### Ionisation energy of AlN (rock salt) as a function of thickness of a film with (001) faces

The target is an ionisation energy of 4.97 eV for AlN (rock salt), with a tolerance of 0.01 eV. The setting varied is thickness of a film with (001) faces, and each point is calculated with r2SCAN+rVV10 in VASP. Runs are restricted to 6.1, 10.1, 14.2 and 18.2 Å, with no intermediate settings possible.

Starting from 6.1 Å gives 5.04 eV. Since the first run, at the extreme setting, came out too high, the search can only move in one direction. 14.2 Å comes next and gives 4.93 eV.

Since the target falls between the values at 6.1 Å and 14.2 Å, 10.1 Å is tried next and gives 4.97 eV. With the result this close to 4.97 eV, within the tolerance, no further runs are needed. The search took three runs.